## Matching a wanted Fermi velocity within crystals of three elements

The Fermi velocity of 15 crystals of three elements is to be calculated with PBEsol in GPAW, one candidate at a time, until one meets 9.24 ×10⁵ m/s within 0.30 ×10⁵ m/s.

For each candidate, the volume per atom has already been calculated, and these values are collected in the following table.

| candidate | structure | volume per atom (Å³) |
|---|---|---|
| NaLi2Pb | Heusler | 21.02 |
| InCu2Sn | Cmmm | 17.31 |
| MnPtSb | half-Heusler | 19.30 |
| TiBeCo2 | Heusler | 10.57 |
| CoNiS2 | P-3m1 | 12.41 |
| Co2NiRh | Cmmm | 11.44 |
| TiMoSi2 | Pmm2 | 14.32 |
| InTlBi2 | P4/mmm | 29.14 |
| CuAu2Sn | P-6m2 | 19.43 |
| CrFe2Si | Heusler | 10.66 |
| Ca2GaSb | Amm2 | 27.03 |
| HgCdSe2 | P4/mmm | 22.59 |
| RbVO2 | P4/mmm | 14.34 |
| AuPd2Bi | Heusler | 17.80 |
| AlCuAg2 | I-4m2 | 14.86 |

Previous results for crystals of three elements suggest that their Fermi velocity mostly rises with the volume per atom, being higher where the volume per atom is larger. This relation guided which candidates were tried. The search starts with TiMoSi2, for which the Fermi velocity is 5.13 ×10⁵ m/s. With the result too low, the search moves to NaLi2Pb, whose volume per atom of 21.02 Å³ is larger, and obtains 6.46 ×10⁵ m/s. The value falls short of the target, so the next candidate has a larger volume per atom. This is Ca2GaSb, with 27.03 Å³, and it gives 3.46 ×10⁵ m/s. The result for Ca2GaSb runs against the rule of thumb and away from the target, indicating that the volume per atom does not fully determine it. The search proceeds. To raise the result, we choose a crystal with a larger volume per atom, InTlBi2 at 29.14 Å³, which gives 9.01 ×10⁵ m/s. This is the crystal that was sought, and the search ends here.